# Finding the biaxial strain in the (10-10) plane at which GaInCu2O4 (P-3m1) reaches a target minimum optical phonon frequency

At which biaxial strain in the (10-10) plane does the minimum optical phonon frequency of GaInCu2O4 (P-3m1) reach 47.32 cm⁻¹, within 0.50 cm⁻¹? Calculations with PET-OMat-S in UPET answer this. Calculations can be done at 0, +0.8, +1.6 and +2.4 % and at no other setting.

The first run, at 0 %, gives 36.30 cm⁻¹. A value that is too low at the outermost setting leaves a single direction open. The search therefore continues with +0.8 % and obtains 40.57 cm⁻¹. The last two runs, joined by a straight line, point to about +2.06 %. At +2.4 %, the nearest setting available, the result is 47.19 cm⁻¹. With this value the target of 47.32 cm⁻¹ is met, and no further run is needed.